**Search over biaxial strain in the (0001) plane for a target in-plane stress of MoN (P6_3mc)**

For MoN (P6_3mc), the biaxial strain in the (0001) plane is sought at which the in-plane stress equals −12.9 GPa to within 1.0 GPa. The runs were made in VASP 6.6.1 with PBE. Calculations can be carried out only at the following settings: -2, -1, +1 and +2 %.

A first run was made at −1 %, giving −6.2 GPa. With the value so far being too high, the search is moved towards −2 %, because more stretching needs more tensile stress. This run gives −12.8 GPa. The tolerance is met, so the search is ended here.